AlB3N4 (Pmm2): setting the minimum direct gap by pressure

The question is which pressure brings the minimum direct gap of AlB3N4 (Pmm2) to 2.78 eV, within 0.01 eV. Calculations with PBE+D3(BJ) in VASP answer it. The set of possible settings is limited to 0, 0.5, 1, 1.5 and 2 GPa.

The first run, at 0 GPa, gives 2.81 eV.

The first setting lay at the edge of the range. The resulting value was too high. The search could only continue in one direction. It continued with 0.5 GPa. The value there is 2.78 eV. The result lies within the tolerance. No further runs are needed.